# The pressure needed for a given change in volume per atom of Na5PF2 (P4/mmm)

For Na5PF2 (P4/mmm), the task is to find the pressure at which the change in volume per atom comes to -18.449 %, give or take 0.700 %. The runs were done with PBE+D3(BJ) in VASP. Keep in mind that we can only run the calculations at 3, 6, 9 and 12 GPa, so the answer has to be one of those settings.

A first run at 3 GPa gives -12.565 %. Starting at an extreme setting has a useful consequence here: the value was too high, so every remaining candidate lies on the same side. The next run used 9 GPa and returned -23.131 %. If the value changed linearly, the target would be reached near 6.3 GPa. So the next run is at 6 GPa, the nearest setting available, giving -18.772 %. Since this is within the tolerance, the search is finished, with three runs in total.